We want the lattice parameter a of Y5Ge3 (P6_3/mcm) to be 8.33 Å, within 0.01 Å. The question is which pressure gives this. Calculations with PBEsol in Quantum ESPRESSO answer it. The runs can be done at 0, 1.5, 3 and 6 GPa. No other settings are possible.

The first setting is 0 GPa. The value there is 8.42 Å. We have a value that is too high. It is known that pressure usually shortens the lattice parameters. This points to 3 GPa as the next setting. That run gives 8.33 Å. This is within the tolerance, so the search ends.